### Finding the strain along [010] under uniaxial stress at which Zn4TeSe2S (Cm) reaches a target density

For Zn4TeSe2S (Cm), the aim is to find the strain along [010] under uniaxial stress at which the density comes to 5.187 g/cm³, within 0.005 g/cm³, using r2SCAN calculations in VASP. Within this work, runs are possible at -2.4, -1.2, 0, +1.2 and +2.4 % and at no other settings.

With 0 % as the first setting, the result is 5.162 g/cm³.
It is known that stretching a crystal usually lowers its density. With the present value too low, the next run therefore uses -2.4 %, which yields 5.220 g/cm³.
Linear estimation from the last two runs gives about -1.0 %. Of the available settings, -1.2 % lies nearest, and it yields 5.190 g/cm³.
Since this result is close enough to the target of 5.187 g/cm³, the search ends.